### Selection of crystals that contain oxygen with a given effective electron mass

This section looks for an effective electron mass of 0.17 mₑ, to within 0.03 mₑ, among 15 crystals that contain oxygen. The effective electron mass of each candidate is computed separately with PBE in VASP. The table below lists the band gap of each candidate from earlier calculations.

| candidate | structure | band gap (eV) |
|---|---|---|
| Y2ZrCdO6 | P2_1/c | 2.026 |
| Li7InO4 | C2/m | 0.760 |
| CaZrO3 | Cm | 3.090 |
| La2SiGeO7 | Cm | 4.294 |
| Hf3GeO8 | Pmm2 | 1.957 |
| Li5SbO | F-43m | 0.708 |
| Ba3HfO5 | I4/mcm | 2.599 |
| SiO2 | P6_422 | 5.538 |
| MgZn2CdO4 | Amm2 | 0.738 |
| LaYAl2O6 | P-3m1 | 3.409 |
| ScNbSn2O6 | Amm2 | 2.364 |
| Rb2Al2BiSbO7 | P3m1 | 3.255 |
| ScZnInO4 | R3m | 1.726 |
| HfSi2SnO8 | P3 | 3.345 |
| Zr3GeO8 | Cmmm | 2.257 |

For crystals that contain oxygen, earlier results indicate that the effective electron mass is mostly larger where the band gap is larger. The choice of candidates follows this.

The first candidate is ScZnInO4, with an effective electron mass of 0.26 mₑ. Above the target, the search moves to a smaller band gap and takes Li7InO4 (0.760 eV). This gives 0.65 mₑ. The result for Li7InO4 moved away from the target, against the rule of thumb, so the band gap is not all that counts. The search continues. Being above the target, this calls for a smaller band gap. Li5SbO, at 0.708 eV, gives 0.12 mₑ. The result falls short of the target. The next candidate therefore has a larger band gap: MgZn2CdO4 (0.738 eV), which gives 0.18 mₑ. With a result inside the tolerance, this is the crystal sought, found after four runs.